Calculations with PET-OMAD-S in UPET were used to find the pressure at which InGaZnO4 (R3m) attains a lattice thermal conductivity at 300 K of 20.35 W/(m K), within 0.10 W/(m K). Only the values 0, 2.5, 5 and 10 GPa can be sampled in the calculations.

The search was begun at 0 GPa, where 17.32 W/(m K) was obtained. Since the first run, at the outermost setting, gave too low a value, only one direction was left open. Accordingly, 5 GPa was examined next, and 19.63 W/(m K) was obtained. Since the last step approached the target without reaching it, the setting was moved further, to 10 GPa, yielding 20.29 W/(m K). The value agrees with the target of 20.35 W/(m K) within the tolerance, and the search was therefore stopped after three runs.